### Pressure that gives Al2Fe3Mo3C2 (P-4m2) the wanted maximum atomic spin moment

For Al2Fe3Mo3C2 (P-4m2), the maximum atomic spin moment depends on the pressure. This search finds the pressure that gives a maximum atomic spin moment of 1.69 μB, within 0.01 μB. The calculations are done with PBE in the unnamed code. Calculations are restricted to the settings 0, 2, 4 and 8 GPa.

Run one uses 8 GPa. It yields 1.60 μB. The first run used the setting at one end of the range, and its value is too low. Only settings on one side of it remain. The next run uses 4 GPa. It gives 1.66 μB. Fitting a straight line to the last two runs gives an estimate of 2.0 GPa. The run is made at 2 GPa, the nearest available setting. The result is 1.69 μB. This meets the tolerance. The workflow ends the search.